Longitudinal speed of sound screening across crystals that contain phosphorus

Target: a longitudinal speed of sound of 2.8 km/s, within 0.2 km/s, among 14 crystals that contain phosphorus. Each candidate is calculated separately with SevenNet-l3i5 in SevenNet. Values of the volume per atom from earlier calculations are given for each candidate in the table below.

\begin{tabular}{lrr}
\hline
candidate & structure & volume per atom (Å³) \\
\hline
GaInP2N4O2 & P1 & 12.83 \\
Ga2In2SbP3 & Cm & 25.67 \\
InP & NiAs type & 21.73 \\
Al2Ga2PN3 & Pm & 13.06 \\
ZrFeP & P-62m & 14.22 \\
CdSnP2 & P-4m2 & 26.26 \\
Ni2PI & Pmn2\_1 & 18.17 \\
MnFe3Co4P4 & Pm & 10.95 \\
Cd2Ge2Bi2AsP & P1 & 29.95 \\
Ti4P2C & P-62m & 13.69 \\
B4PN3 & P-43m & 7.05 \\
BaFe2AsP & I4mm & 19.09 \\
GaIn3Sb2P2 & R3m & 29.82 \\
Ga5AsP4 & Cm & 21.33 \\
\hline
\end{tabular}

For crystals that contain phosphorus, earlier results indicate that the longitudinal speed of sound is mostly lower when the volume per atom is larger. This is used to select candidates. The search begins with BaFe2AsP, for which the calculated longitudinal speed of sound is 4.5 km/s. This is too high, so a crystal with a larger volume per atom is next: Ga2In2SbP3, with a volume per atom of 25.67 Å³. It gives 4.5 km/s. The result is too high. GaIn3Sb2P2, with a larger volume per atom of 29.82 Å³, follows and gives 3.6 km/s. The value is above the target. The next candidate, Cd2Ge2Bi2AsP, has a larger volume per atom (29.95 Å³) and gives 2.8 km/s. This meets the target within the tolerance, and the search among the crystals ends here.